We ask at which strain along [110] under uniaxial stress the band gap of Mg2ZnCdO4 (P4/mmm) reaches 1.671 eV, within 0.001 eV, and answer with HSE06@PBE calculations in GPAW. Before these calculations, we relax the crystal structures with PBE. Runs are available at -2, -1, 0 and +1 % and at no other setting.

A first calculation at 0 % gives 1.619 eV. This is too low, and one run does not show which way to go, so we try +1 % next. It gives 1.567 eV.

A straight line through the last two runs reaches the target at about -1.0 %. The nearest available setting, -1 %, gives 1.668 eV. The value moves toward the target without reaching it, so the next run goes further, to -2 %, and yields 1.671 eV. This falls inside the tolerance, and no further run is needed.